Find the share of In replaced by Ga for which the bulk modulus of In4SbAs2P (Pmm2) equals 66.1 GPa, within 0.8 GPa. The calculations use PBEsol and run in VASP. The allowed settings are 25, 50, 75 and 100 %. We cannot run a calculation at any other setting.

The first run is at 75 %. It gives 63.7 GPa. Too low. With one point we cannot tell which way to move. So we try 50 %. The result is 59.1 GPa. We moved away from the target. We turn around and try 100 %. The result is 67.5 GPa. The answer is that no available setting works. The target 66.1 GPa lies between the results of the neighbours 75 % and 100 %, and both are outside the tolerance. The closest is 100 %, giving 67.5 GPa. A straight line through the two results reaches the target near 91 %.